Searching among crystals that contain arsenic for a chosen entropy at 298 K

Which of 11 crystals that contain arsenic has an entropy at 298 K of 34.2 J/(K·mol of atoms), within 0.8 J/(K·mol of atoms)? To answer this, PET-OMAD-S calculations are run in UPET on one candidate after another.

The mean atomic mass of every candidate is already known and is listed in the following table.

| candidate | mean atomic mass (u) |
|---|---|
| In4AsP3 (I-42m) | 78.39 |
| Al4SbAs2P (P-42m) | 51.31 |
| CaNi2As2 (I4/mmm) | 61.46 |
| GaAs (zinc blende) | 72.32 |
| NiAs2 (Pa-3) | 69.51 |
| Al2GaSbAs2 (I-4m2) | 65.88 |
| B2AsN (P-4m2) | 27.64 |
| NiAsSe (P2_13) | 70.86 |
| Al2SbAs (P3m1) | 62.66 |
| PdAsS (P2_13) | 71.13 |
| Al6AsN5 (P31m) | 25.57 |

Among crystals that contain arsenic, earlier results show that those with a higher mean atomic mass mostly also have a higher entropy at 298 K. This trend guided the choice of candidates.

The first calculation is made for Al4SbAs2P and gives 28.1 J/(K·mol of atoms). Since the result lies below the target, the next candidate should have a higher mean atomic mass. This is Al2GaSbAs2, with 65.88 u, and its calculation gives 32.0 J/(K·mol of atoms). By a linear estimate from the last two runs, the target lies at a mean atomic mass of about 74.10 u. The calculation for the nearest remaining candidate, GaAs with 72.32 u, gives 33.8 J/(K·mol of atoms). This crystal therefore meets the target of 34.2 J/(K·mol of atoms), and no further candidates need to be examined.